# Finding the pressure that gives SnH20Se2C8Cl4 (P2_1/c) a desired lattice parameter b

Suppose we need the lattice parameter b of SnH20Se2C8Cl4 (P2_1/c) to be 11.30 Å, within 0.02 Å. Calculations with r2SCAN+D3(BJ) in the unnamed code tell us which pressure achieves this. Calculations are available only at the following settings: 0, 0.5, 1 and 2 GPa.

The first run, at 2 GPa, gives 11.01 Å. With the result too low, we can rely on a simple physical fact: pressure usually shortens the lattice parameters. The setting that this suggests next is 0.5 GPa, and it gives 11.31 Å. With that, the target is met within the tolerance, and the search ends.